Goal: find, among 12 films that contain phosphorus, a crystal whose ionisation energy is 5.317 eV give or take 0.030 eV. Method: LDA, code: CP2K, one crystal per run. Before these calculations, all structures had been relaxed with r2SCAN.

The following table collects the band gap of the candidates from earlier calculations.

| candidate | crystal structure | film | band gap (eV) |
|---|---|---|---|
| Ga5Sb2As2P(11-20) | R3m | 6.2 Å | 0.229 |
| Ga2InP3(110) | Cmc2_1 | 7.7 Å | 1.738 |
| In3SbAsP(010) | Cm | 8.7 Å | 0.886 |
| In3As2P(100) | Imm2 | 4.3 Å | 1.610 |
| Ga5As2P3(100) | C2 | 17.5 Å | 1.004 |
| AlGaAsP(11-20) | P3m1 | 9.8 Å | 1.378 |
| Al5SbAs3P(010) | Cm | 4.1 Å | 1.952 |
| Al4As3P(010) | Cm | 9.9 Å | 1.665 |
| Mg2PCl(11-20) | P-6m2 | 6.7 Å | 1.201 |
| Al2In2BP5(010) | Cm | 3.8 Å | 1.769 |
| In3P2N(11-20) | P3m1 | 5.9 Å | 0.462 |
| Al2InBP4(11-20) | P3m1 | 5.6 Å | 0.297 |

For films that contain phosphorus, earlier results show an ionisation energy that is mostly higher where the band gap is larger. We let this guide which candidate to try.

The first candidate is Mg2PCl(11-20). Its ionisation energy comes out as 5.081 eV. Too low. The next candidate is In3As2P(100), with a larger band gap of 1.610 eV, and it gives 5.329 eV. This is within the tolerance, so the search ends with this crystal after two runs.